## Finding the pressure that gives Rh (hcp) a chosen maximum zone-centre phonon frequency without LO shift

Here the pressure serves as the setting to be tuned. The goal is a maximum zone-centre phonon frequency without LO shift of 267.9 cm⁻¹ for Rh (hcp), within 0.7 cm⁻¹, as calculated with PBEsol in VASP 6.6.1. Only the settings 0, 1.5, 3, 4.5 and 6 GPa are accessible in the calculations.

Starting at 0 GPa, the calculation returns 254.5 cm⁻¹. The first run was made at an extreme setting. Its result was too low. This left only the settings on one side as candidates. The next choice was 1.5 GPa, which gave 258.0 cm⁻¹. A straight line through the last two runs reaches the target at about 5.7 GPa. The nearest available setting is 6 GPa, which gives 267.8 cm⁻¹. This result lies within the tolerance, so the search ends here.